### Finding the pressure that gives Ge3Sn4C (P-43m) the wanted volume per atom

Which pressure gives Ge3Sn4C (P-43m) a volume per atom of 24.4 Å³, within 0.1 Å³? Calculations with PBE in VASP will tell us. The runs available to us cover 0, 1.5, 3 and 4.5 GPa, and nothing in between.

At 0 GPa, the first calculation comes out at 26.1 Å³. We are too high at this point. The physics helps here: pressure lowers the volume per atom. So we move to 3 GPa, and that gives 24.9 Å³.

A linear estimate from the last two runs points to about 4.2 GPa. Taking the nearest available setting, 4.5 GPa, we get 24.4 Å³. Here the result is inside the tolerance, and the search is done after three runs.

Here are all the runs from above, listed in the order they were done.

```json
[
  {"pressure (GPa)": 0, "volume per atom (Å³)": 26.1},
  {"pressure (GPa)": 3, "volume per atom (Å³)": 24.9},
  {"pressure (GPa)": 4.5, "volume per atom (Å³)": 24.4}
]
```